Among 11 crystals of 5 elements, one with a volume per atom of 12.5 Å³ is sought. The tolerance is 0.7 Å³. Candidates are calculated one after the other with PBE in VASP.

For all candidates, the mean atomic mass is known in advance. The values follow.

```
candidate,structure,mean atomic mass (u)
CoNiPd2Si2Ge2,Pm,66
YScAlInN4,Pm,41
BaSrCuTeO2,P4/mmm,75
VCoNiRuSi8,Cm,41
SrZrHfPbO6,R3m,66
Ba2NaCu2AgO4,P-1,60
AlGaInBN4,Pm,35
BaSrCrBiS6,F-43m,68
Cs2LiSbI5Br,Pm,111
Mg3Cd3Te2SeS3,P31m,70
MgZnSiGeN4,P1,31
```

Among crystals of 5 elements, a higher mean atomic mass mostly goes with a larger volume per atom. Earlier results show this. The choice of candidate follows from it. First candidate: CoNiPd2Si2Ge2. The calculation gives 14.3 Å³. Too high. The next pick is Ba2NaCu2AgO4, whose mean atomic mass is lower, at 60 u. The result is 19.2 Å³. The value for Ba2NaCu2AgO4 lies further off than before. Other things besides the mean atomic mass matter. The search proceeds. Since the value is too high, we pick YScAlInN4 with its lower mean atomic mass (41 u) and obtain 12.5 Å³. This crystal is the one sought. The search ends.